# The density of states near the Fermi level across films that contain molybdenum and how to locate a target value

The task is to find, among 14 films that contain molybdenum, one whose density of states near the Fermi level is 0.872 states/eV per atom to within 0.020 states/eV per atom. Each candidate is calculated in turn with r2SCAN in VASP.

For each candidate, the mean nearest-neighbour distance is known from previous calculations. We list these values first.

```
candidate        crystal structure    film  mean nearest-neighbour distance (Å)
AlWMo(100)                    I4mm   6.5 Å                               2.5456
HfMo2Si6(001)                 C222  19.5 Å                               2.5334
WMoSi4(110)                 P4/mmm   4.5 Å                               2.5181
TaWMo3(010)                     Cm   6.7 Å                               2.6766
WMoC(100)                   Pca2_1   9.0 Å                               2.0756
Ti2WMoC4(010)                 C2/m   4.6 Å                               2.0911
WMoSi3Ge(010)                 Amm2   9.1 Å                               2.5319
TiMoN2(10-10)                P-3m1   4.9 Å                               2.0373
WMo2(010)                     Fmmm  11.1 Å                               2.6729
V2RuMo(110)                Heusler   8.5 Å                               2.5336
Nb2Mo3(110)                 I4/mmm   4.5 Å                               2.5740
W3MoSi8(010)                  Cmmm   7.8 Å                               2.5229
Pd8Mo(110)                  I4/mmm  11.6 Å                               2.6865
ZrIr2MoSi2(100)             Pmn2_1   3.8 Å                               2.4712
```

Earlier results for films that contain molybdenum show that those with a larger mean nearest-neighbour distance mostly have a higher density of states near the Fermi level. We use this to guide the choice.

1. The search starts at WMo2(010), and the density of states near the Fermi level we obtain is 0.695 states/eV per atom.
2. We fell short, so next comes Pd8Mo(110), whose mean nearest-neighbour distance of 2.6865 Å is larger. Its result is 0.880 states/eV per atom.

So Pd8Mo(110) is the crystal we were looking for, with 0.880 states/eV per atom, found in two runs.